At which biaxial strain in its plane does the ionisation energy of ZnSnBr6 (single layer) reach 7.26 eV, within 0.01 eV? I answer this with PW91 calculations in PySCF. Before these calculations, I relaxed the crystal structures with a different method, PBEsol. For this exercise, runs are possible at 0, +1, +2 and +4 % only.

At +4 %, the first result is 7.38 eV. Because the first setting was already the last one available in its direction, a value that is too high leaves me with one side to search. I pick +2 % and obtain 7.31 eV. I fit a straight line to the last two runs and read off about +0.6 %. The run at +1 %, the nearest available setting, gives 7.27 eV. Close enough: the search finishes here, after three runs in total.